We searched for the pressure that brings the change in volume per atom of Si (diamond) to -5.57 % within 0.20 %, using PBEsol in VASP 6.6.1. Runs are available only at 1.5, 3, 4.5 and 6 GPa.

First result: -2.95 %, at 3 GPa. This exceeds the target, but a single run cannot show the direction. At 1.5 GPa, the second run yields -1.53 %. A straight line through the last two runs reaches the target near 5.8 GPa. The nearest available setting, 6 GPa, gives -5.51 %. This lies close enough to the target of -5.57 %, and the search is complete after three runs.